This section describes a search for the strain along [11-20] under uniaxial stress that brings the volume per atom of MoP (WC type) to 14.79 Å³, within 0.01 Å³. All runs use PBE in VASP 6.6.1. Calculations are available only at the following settings: 0, +1.2, +2.4 and +3.6 %.

At 0 %, the starting point, the calculation returns 14.53 Å³. At this stage the result is too low. It is known that stretching a crystal usually gives it more volume. The search therefore moves to +2.4 %, where the calculated value is 14.71 Å³.

The straight line through the two latest results crosses the target at about +3.5 %. Accordingly, the next run is made at +3.6 %, the closest available setting. It gives 14.79 Å³. This is sufficiently close to 14.79 Å³, and the search concludes at this point.